This search looks for the biaxial strain in the (001) plane that gives SrTiO3 (I4/m) a minimum direct gap of 3.07 eV ± 0.01 eV. The runs are made with WC in SIESTA. The structures were relaxed with PBEsol before these calculations. Runs are possible only at -2, -1, 0, +1 and +2 %.

The search starts at −2 %. The result is 2.81 eV. At the extreme setting of the first run, the value is too low. This leaves settings on one side only. The search moves to 0 %. It gives 2.92 eV. The linear estimate from the last two runs is about +2.7 %. The next run uses the nearest available setting, +2 %, and gives 3.07 eV. This is within the tolerance. The search ends.